**Finding a crystal with the right Debye temperature among crystals of two elements**

Which of 14 crystals of two elements has a Debye temperature of 1112.6 K, within 40.0 K? We calculate the Debye temperature with PBE+D4 in CP2K 2026.2, one candidate at a time. Earlier calculations give the mean nearest-neighbour distance for every candidate, as shown in the following table.

```
candidate             mean nearest-neighbour distance (Å)
AlP (wurtzite)                                     2.3592
SiC (wurtzite)                                     1.8784
BP (wurtzite)                                      1.9418
InN (rock salt)                                    2.3440
AlSb (zinc blende)                                 2.6673
CuCl (wurtzite)                                    2.3013
GaSb (zinc blende)                                 2.6568
Li2Te (antifluorite)                               2.7834
SiC (R-3m)                                         1.7550
Li2Se (antifluorite)                               2.5720
InAs (Immm)                                        2.8434
CdSe (zinc blende)                                 2.6571
CdS (zinc blende)                                  2.5517
InN (zinc blende)                                  2.1789
```

When we look at earlier results for crystals of two elements, a larger mean nearest-neighbour distance tends to go with a lower Debye temperature. That gives us a sensible way to choose. We start with CdSe. The calculation gives 174.0 K. The result is below the target. Following the rule of thumb, we move to a smaller mean nearest-neighbour distance and choose SiC (R-3m) (1.7550 Å), which gives 1103.8 K. This crystal matches the target closely enough, and the search is complete.